## Search over pressure for a prescribed minimum direct gap in AuSbSeS (R3m)

Calculations with HSE06@PBE in GPAW 26.7.0 were used to find the pressure that brings the minimum direct gap of AuSbSeS (R3m) to 1.95 eV within 0.01 eV. The structures used in these calculations had previously been relaxed with PBEsol. The computed settings are restricted to 0, 1, 2 and 3 GPa.

Starting at 2 GPa, the calculation gives 2.03 eV. Too high. With only one run, the direction is unknown, so 3 GPa was tried next. The result is 1.95 eV. With this result inside the tolerance, the search is complete. It required two runs.